Looking for a target minimum direct gap among crystals that contain scandium

The goal: among 9 crystals that contain scandium, find a minimum direct gap of 1.777 eV. Within 0.100 eV is fine. The minimum direct gap comes from AM05, run in ABINIT 10.8.3, candidate by candidate. The structures weren't relaxed with the same method. That was done beforehand with PBEsol.

First, the mean atomic mass. We already have it for all of them:

```
candidate     structure  mean atomic mass (u)
ScAlMgO4            R3m                 22.89
La2YScBe4O10         P1                 33.76
Sc2GaN3          I4/mmm                 33.61
YScSi2O7             C2                 27.46
KScTi2O6         P4/mmm                 27.58
Sc3GaO6              R3                 30.06
YSc4InN6             Cm                 38.97
Sc2GeS4           I-4m2                 41.54
Sc4AlInN6            Cm                 33.81
```

Earlier results on crystals that contain scandium tell us something. Mean atomic masses and minimum direct gaps mostly move in opposite directions there. A higher mean atomic mass points to a smaller minimum direct gap. That guides the search.

First candidate: La2YScBe4O10. Result: 4.271 eV.

Too high. So next we want a higher mean atomic mass. That's YSc4InN6, at 38.97 u. It gives 1.100 eV.

Too low. So next we want a lower mean atomic mass. That's Sc4AlInN6, at 33.81 u. It gives 1.344 eV.

So the search ends without a match. From what we have seen, and from the rule we used, the right crystal would have its mean atomic mass between 33.76 u and 33.81 u. No remaining candidate has that. The closest was Sc4AlInN6, with 1.344 eV.